Finding the share of S replaced by Se at which LiGaS2 (I-42d) has the wanted effective electron mass

We want to find the share of S replaced by Se at which the effective electron mass of LiGaS2 (I-42d) comes to 0.483 mₑ, to within 0.007 mₑ, using TASK calculations in GPAW. Before these calculations, the structures had already been relaxed with r2SCAN. Only the settings 25, 50, 75 and 100 % are available for runs.

The search begins at 50 %, with a result of 0.517 mₑ. Too high, and with one run we do not know in which direction to change the setting. The second run, at 75 %, gives 0.479 mₑ. This result is inside the tolerance, so the search is complete. For exactly 0.483 mₑ, interpolation between the runs gives a setting of about 72.4 %.